For Si3Sn5 (P3m1), the volume per atom depends on the biaxial strain in the (0001) plane. Runs with PBEsol in VASP are used to find where it equals 28.054 Å³, within 0.060 Å³. Calculations can be run only at the settings -1.5, -0.75, 0, +0.75 and +1.5 %.

We begin at 0 %. The result is 28.643 Å³. The current value is too high. Since stretching a crystal usually gives it more volume, the setting should move accordingly. The next run uses −1.5 %. Its value is 28.040 Å³. With this result the target is met within the tolerance. In total the search took two runs. An interpolation between the runs places the exact value of 28.054 Å³ near −1.465 %.